At which biaxial strain in the (001) plane does the density of TiAl2 (I4_1/amd) come to 3.49 g/cm³, within a tolerance of 0.01 g/cm³? This is established through calculations with PET-OMAD-S using UPET. The set of permitted settings comprises 0, +1, +2 and +3 % and nothing beyond these.

At 0 %, the first run produces a value of 3.62 g/cm³.

The result so far is too high. The relation that stretching a crystal usually lowers its density determines the side on which the search continues, and the calculation at +1 % yields 3.58 g/cm³.

A straight line through the last two runs reaches the target at about +3.2 %. The nearest available setting is +3 %, which gives 3.49 g/cm³.

The target is thereby reached within the tolerance, and the search closes after three runs.